Here we search 12 crystals of two elements for a longitudinal speed of sound of 4.610 km/s, allowing 0.100 km/s either way. Every calculation is a PET-OMat-S run in UPET, made for one candidate before moving on.

Each candidate's mean atomic mass is available in advance, and the values are set out below.

<table>
<tr><th>candidate</th><th>mean atomic mass (u)</th></tr>
<tr><td>Cr7W (P2/m)</td><td>68.48</td></tr>
<tr><td>MoP (I4_1md)</td><td>63.46</td></tr>
<tr><td>NiAg3 (Pmm2)</td><td>95.58</td></tr>
<tr><td>Ti3W5 (R32)</td><td>132.85</td></tr>
<tr><td>Mn4Pt5 (I4/mmm)</td><td>132.79</td></tr>
<tr><td>Cu6Pt (R-3m)</td><td>82.34</td></tr>
<tr><td>BAs (zinc blende)</td><td>42.87</td></tr>
<tr><td>Cu3Pt (Cu3Au type)</td><td>96.43</td></tr>
<tr><td>Mn3Co (P4/mmm)</td><td>55.94</td></tr>
<tr><td>NbCo3 (Cu3Au type)</td><td>67.43</td></tr>
<tr><td>AlNi4 (I4/m)</td><td>52.35</td></tr>
<tr><td>CoRh (P4/nmm)</td><td>80.92</td></tr>
</table>

We are guided by earlier results for crystals of two elements: within this group, a higher mean atomic mass mostly goes with a lower longitudinal speed of sound.

The search opens with Mn3Co, which gives 5.293 km/s.

Too high, so a higher mean atomic mass is wanted. We take Cr7W (68.48 u), which yields 6.320 km/s.

Against expectation, Cr7W moves us away from the target, so the mean atomic mass alone cannot guide the choice. We go on. To bring the value down, we move to Cu3Pt, whose mean atomic mass of 96.43 u is higher. Its result is 4.543 km/s.

With this result we have found the crystal sought, and the search ends.